At which biaxial strain in the (001) plane does the band gap of BeSe (zinc blende) come to 3.679 eV, give or take 0.020 eV? We answer this with G0W0@PBE runs in ABINIT 10.8.3. Structures come from an earlier relaxation with PBEsol. The available settings are limited to -2.25, -1.5, -0.75 and 0 %, and the answer must be sought among these.

At 0 % the first run comes out at 3.801 eV. Since the first run already used an extreme setting and its value was too high, the search can only move one way. -0.75 % is next and gives 3.721 eV. Good direction, too small a step. Going further to -1.5 % gives 3.642 eV. So the available settings skip over the target: -1.5 % and -0.75 % are adjacent, their results straddle 3.679 eV, and both are outside the tolerance. Closest is -1.5 % at 3.642 eV. Linear interpolation between them suggests about -1.15 %.